Which of 10 crystals of space group I-4 has a density of 2.9 g/cm³, within 0.1 g/cm³? Candidates are calculated one by one, using HSE06 in VASP 6.6.1. Each candidate's mean atomic mass is known in advance, as shown here.

```
candidate	mean atomic mass (u)
Zn2AlPN4	30.6
CdCu2SnS4	60.8
Be2SiGeP4	30.3
TlCu2BSe4	82.3
GaInCdSiAs4	78.1
Cu2ZnSnS4	54.9
MgBeGe2P4	37.8
Al2CuAgTe4	92.0
Be2GeSnP4	41.7
SiGeO4	27.5
```

Past results for crystals of space group I-4 suggest that a higher mean atomic mass mostly means a higher density, and this is used to guide the search. First candidate: MgBeGe2P4, giving a density of 3.2 g/cm³. The value exceeds the target. We therefore moved to Zn2AlPN4, whose mean atomic mass is lower at 30.6 u, and obtained 4.9 g/cm³. Contrary to the rule of thumb, Zn2AlPN4 took the value further from the target, which shows that more than the mean atomic mass is involved. Since the value is too high, the search moves to a lower mean atomic mass and takes SiGeO4 (27.5 u), which yields 2.9 g/cm³. This is the crystal sought, and the search ends after three runs.